For La2Se2S (P-6m2), the task is to locate the biaxial strain in the (10-10) plane that gives a density of 4.382 g/cm³, with a tolerance of 0.010 g/cm³. The runs are done with PBE in CP2K 2026.2. Runs exist for -2.4, -1.2, 0, +1.2 and +2.4 % and for no other settings, so the question has to be answered on this grid.

The first run, at +2.4 %, gives 4.290 g/cm³. Our current result is too low. We know from physics that stretching a crystal usually lowers its density. This points to +1.2 % as the next setting, and the calculation gives 4.337 g/cm³.

Drawing a straight line through the last two results, we expect the target near +0.1 %. We run the closest available setting, 0 %, and obtain 4.387 g/cm³. The result therefore meets the target of 4.382 g/cm³ within the tolerance, and we end the search.